The strain along [110] under uniaxial stress that brings Si4GeC5 (I-4m2) to a chosen transverse strain

Which strain along [110] under uniaxial stress puts the transverse strain of Si4GeC5 (I-4m2) at 0.31 %, allowing 0.06 % either way? Runs with PET-OMat-S+D3(BJ) in UPET 0.3.1 provide the answer. Runs were possible at a fixed set of values, namely -2.4, -1.2, +1.2 and +2.4 %.

The search begins at +1.2 %, which gives −0.29 %.

A known effect guides the next step: a crystal that is stretched in one direction usually shrinks across it. The value so far is too low. So the search moves to −2.4 %. That run gives 0.66 %.

Following a straight line through the last two points leads to about −1.1 %. The nearest setting on offer is −1.2 %, and it yields 0.32 %.

This meets the target closely enough, and the search ends.